This memo tracks a search: for MgSiAs2 (I-42d), what biaxial strain in the (001) plane brings the minimum direct gap to 1.36 eV within 0.03 eV? Each run uses PBEsol in the unnamed code. We can run the calculations at -3, -1.5, 0, +1.5 and +3 % and at no other settings.

Starting point: 0 %, which gives 1.06 eV. That is too low, and one run does not show which way to move, so the second run goes at +3 %. It gives 0.83 eV. The straight line through the two most recent runs hits the target around -3.9 %. At -3 %, the nearest available setting, we get 1.36 eV. Good enough: it is inside the tolerance band around 1.36 eV, so no further runs are needed.